Problem: find the strain along [010] under uniaxial stress for which the calculated minimum direct gap of Al3GaAs2P2 (Pm) lies within 0.02 eV of 1.27 eV. Method: PBEsol+SOC, in GPAW 26.7.0. These calculations start from structures that had already been relaxed with r2SCAN. Only the following settings are available for runs: -4.5, -3, -1.5 and 0 %.

A first calculation at -1.5 % yields 1.22 eV. The value is below the target. With only one run we do not yet know the direction, so we try -4.5 % and obtain 0.95 eV. That step led away from the target, so we go to the other side, to 0 %, and find 1.28 eV. Since this is within the tolerance, the search is finished after three runs. Interpolated between the runs, the value would equal 1.27 eV at roughly -0.25 %.